At which strain along [001] under uniaxial stress does the band gap of Mg6ZnCdO8 (P4/mmm) come to 1.46 eV, within 0.02 eV? Calculations with PBEsol, run in VASP, are used to find out. The settings open to calculation are limited to -2, -1, 0, +1 and +2 %.

The search begins at 0 %, which gives 1.27 eV. This lies below the target. To establish the direction, a second run is carried out at −2 %, which gives 1.46 eV. As this is within the tolerance around the target, the search ends.